### Finding the biaxial strain in the (110) plane that gives SrF2 (fluorite) a desired band gap

We want to find the biaxial strain in the (110) plane at which SrF2 (fluorite) has a band gap of 6.968 eV, to within 0.007 eV, using AM05 calculations in Quantum ESPRESSO. Calculations are available only at the following settings: -1.2, 0, +1.2 and +2.4 %.

The search opens with a run at 0 %, which gives 6.951 eV.

That falls short of the target. To learn which direction helps, we make a second run at −1.2 %, which gives 6.988 eV. Between −1.2 % and 0 % the result passes through 6.968 eV, but no available setting lies close enough to it. The best we can offer is 0 %, which gives 6.951 eV. If the results change linearly between the two settings, the target would be met at about −0.6 %.